At which share of Mg replaced by Cd does the volume per atom of Mg2ZnO3 (C2/m) reach 12.0 Å³, within 0.1 Å³? Calculations with PBEsol in VASP 6.6.1 are used to find out. Runs can be done only at 0, 25, 50, 75 and 100 %, and at no other settings.

Run one is at 75 % and comes out at 11.5 Å³. The value is too low so far. One run is not enough to tell which direction helps, so we try 100 % next, which gives 12.0 Å³. This is close enough to 12.0 Å³, and the search ends.